The biaxial strain in the (0001) plane at which BaPt5 (P6/mmm) reaches a target density

The aim was to find the biaxial strain in the (0001) plane that brings the density of BaPt5 (P6/mmm) to 16.103 g/cm³, within 0.020 g/cm³. The calculations used r2SCAN in VASP. Only the settings -1.5, -1, -0.5 and 0 % can be computed.

The initial run at −0.5 % resulted in 15.963 g/cm³. So far the result is too low. It is known that stretching a crystal usually lowers its density. The search therefore moves to −1.5 %. There the value is 16.155 g/cm³. Drawing a straight line through the last two results gives about −1.23 % for the target. The closest setting available, −1 %, gave 16.058 g/cm³. No available setting meets the tolerance. The results for −1.5 % and −1 %, two adjacent settings, lie on either side of 16.103 g/cm³. The better of these is −1 %, giving 16.058 g/cm³. Interpolating linearly between them, the target would be reached at about −1.23 %.